Finding the biaxial strain in the (11-20) plane that sets the strain normal to the plane of GeSiC2 (R3m)

Question: at which biaxial strain in the (11-20) plane does the strain normal to the plane of GeSiC2 (R3m) reach 0.28 %, within 0.03 %? We answer this with optB88-vdW calculations in CP2K. The list of possible settings is fixed: -1, -0.5, +0.5 and +1 %. Runs at other settings are not possible.

We start at +1 %. The result is -0.26 %. The last result is too low. The relevant physics is that a crystal that is stretched in a plane usually gets thinner across it. +0.5 % lies on the side this suggests. Its result is -0.13 %. A linear estimate from the last two points puts the target near -1.08 %. We run -1 %, the closest setting. It gives 0.30 %. That is close enough to 0.28 %. We stop after three runs.